Selecting among crystals that contain carbon by bulk modulus

This section looks for one among 13 crystals that contain carbon with a bulk modulus of 104 GPa, within 8 GPa. Candidates are calculated one at a time with PET-OMat-S in UPET. Earlier calculations give the formation energy for every candidate. They are listed below.

| candidate | formation energy (eV/atom) |
|---|---|
| Ta5NbC3N3 (Imm2) | -0.73 |
| Co3C (R-3c) | 0.12 |
| Ge5C3 (P-43m) | 0.57 |
| TaNbVC3 (C2/m) | -0.52 |
| ZrAlC2 (P4/mmm) | -0.04 |
| TiTaC (R3m) | -0.61 |
| Hf2TaC3 (Immm) | -0.93 |
| KIn2AsC (P4mm) | 0.43 |
| Si7GeSnC3 (Cm) | 0.29 |
| CrFeCN (P3m1) | 0.03 |
| Ta2WC3 (Cmcm) | -0.33 |
| Zr3NbC4 (Pm-3m) | -0.83 |
| CaBe2CS (P3m1) | -0.55 |

Earlier results for crystals that contain carbon show that those with a higher formation energy mostly have a lower bulk modulus. This guides the choice.

The first candidate is ZrAlC2. Its bulk modulus comes out as 182 GPa. This lies above the target. A crystal with a higher formation energy is tried next: KIn2AsC, at 0.43 eV/atom. The result is 28 GPa. A linear estimate from the last two results places the target near a formation energy of 0.20 eV/atom. The closest remaining candidate is Co3C (0.12 eV/atom). It gives 213 GPa. By a linear estimate, the target needs a formation energy of about 0.30 eV/atom. Among the remaining crystals, Si7GeSnC3 is closest (0.29 eV/atom). It gives 107 GPa. That matches the target. No further crystal needs to be checked.